**Searching crystals of space group P-42_1m that contain oxygen for a given minimum direct gap**

Which crystal, of 13 crystals of space group P-42_1m that contain oxygen, reaches a minimum direct gap of 2.706 eV, within 0.090 eV? Candidates are calculated singly with PBEsol in GPAW.

For every candidate the mean atomic mass is known in advance:

```
candidate   mean atomic mass (u)
TiGeO4                     30.75
NbAlO4                     30.65
ZrHfO4                     55.62
Ba2ZnGe2O7                 49.77
TaAlO4                     45.32
VAlO4                      23.65
HfSiO4                     45.10
Ba2MgGe2O7                 46.35
HfGeO4                     52.52
Ba2CdGe2O7                 53.69
HfSnO4                     60.20
AlSbO4                     35.46
AlAsO4                     27.65
```

Earlier results for crystals of space group P-42_1m that contain oxygen suggest that a higher mean atomic mass usually comes with a larger minimum direct gap. The search uses this.

The search starts with TaAlO4, which gives 3.587 eV.

Since the value is too high, AlSbO4 is tried next for its lower mean atomic mass of 35.46 u. It gives 2.358 eV.

Below the target. HfSiO4 has a higher mean atomic mass, 45.10 u, and gives 3.023 eV.

After three runs, no match has been found. The results and the guiding rule place the mean atomic mass of the wanted crystal between 35.46 u and 45.10 u, but no untried candidate lies in that interval. The nearest value came from HfSiO4: 3.023 eV.